It is to be found which of 11 crystals of three elements reaches a transverse speed of sound of 2.1 km/s to within 0.2 km/s. For this, PBEsol calculations in the unnamed plane-wave code are run on one candidate at a time. Below, the candidates are listed together with their mean nearest-neighbour distance, known from earlier calculations.

\begin{tabular}{lr}
\hline
candidate & mean nearest-neighbour distance (Å) \\
\hline
Ti4CN3 (Pm-3m) & 2.11 \\
In6As5N (P31m) & 2.43 \\
Al2SbAs (Pmn2\_1) & 2.51 \\
Si9GeSn2 (P31m) & 2.40 \\
Mg5SeS4 (C2/m) & 2.58 \\
VFeSb (half-Heusler) & 2.48 \\
Sn2TeS3 (R-3m) & 2.64 \\
GaB3As4 (P3m1) & 2.11 \\
InAg2Au (P-3m1) & 2.87 \\
Si3GeO8 (C2/m) & 1.78 \\
HfTiC (Cmmm) & 2.16 \\
\hline
\end{tabular}

In choosing candidates, use is made of earlier results for crystals of three elements, in which a lower transverse speed of sound was mostly found where the mean nearest-neighbour distance was larger. A first calculation was made for Si9GeSn2, giving 3.7 km/s. Since the result was too high, Sn2TeS3 was chosen next for its larger mean nearest-neighbour distance of 2.64 Å. A value of 2.0 km/s was obtained. This crystal is therefore taken to be the one sought, and the search is concluded after two runs.